### Crystals of space group Fmm2 that contain sulfur: selection by formation energy

Calculations with r2SCAN in VASP are made for one candidate after another, to find which of 12 crystals of space group Fmm2 that contain sulfur has a formation energy of -0.1097 eV/atom within 0.0200 eV/atom. The volume per atom of every candidate is known from previous calculations and is tabulated as follows.

| candidate | volume per atom (Å³) |
|---|---|
| Cs4Ge3S3 | 36.9 |
| ZnAg2GeSe2S2 | 23.1 |
| In4TeSeS2 | 28.8 |
| Al4TeSeS2 | 25.0 |
| In4TeSe2S | 29.1 |
| Au2HgSnTe2S2 | 28.6 |
| Ag3SBr | 22.4 |
| Pb2SeS3 | 24.7 |
| K2Sr8Si3S5 | 30.2 |
| ZnAu2GeSe2S2 | 22.8 |
| Mg2Ge2SeC2S | 17.4 |
| ZnCu2GeSe2S2 | 20.1 |

Within crystals of space group Fmm2 that contain sulfur, earlier data show that crystals with a larger volume per atom mostly have a lower formation energy. This is used to direct the search. For the first candidate, In4TeSe2S, the formation energy is found to be -0.5085 eV/atom. The result falls short of the target, so the search turns to a smaller volume per atom. With Ag3SBr, whose volume per atom is 22.4 Å³, the value is -0.2801 eV/atom. Drawing a straight line through the two latest results gives a volume per atom of about 17.4 Å³. Mg2Ge2SeC2S, with 17.4 Å³, is closest among those left and yields -0.0970 eV/atom. This crystal is the one sought, and the search ends here.